One by one, 12 crystals of space group C2 are calculated with PBE+D3 in CP2K 2026.2, with the goal of finding a density of 5.812 g/cm³ within 0.200 g/cm³. For every candidate, the mean atomic mass is known in advance and is given in the following table.

```
candidate   mean atomic mass (u)
SiS2                        30.7
Te2Se                      111.4
Cu2IN                       67.0
Ag2P2Te5S                   94.8
P4S3O3                      26.8
Bi4S3O3                     98.0
TeSe5                       87.1
As4S3O3                     44.4
Cd3SeS2                     80.1
Sb4S3O3                     63.1
Zn6Te2Se3S                  76.4
Hg3SeS2                    124.1
```

Among crystals of space group C2, a higher mean atomic mass has mostly gone together with a higher density in earlier results, and the search makes use of this.

The first candidate is Sb4S3O3, and its density comes out as 4.654 g/cm³. Being below the target, this result leads us to Cd3SeS2, which has a higher mean atomic mass of 80.1 u. The calculation returns 5.692 g/cm³. This crystal is therefore the one being looked for, and the search stops.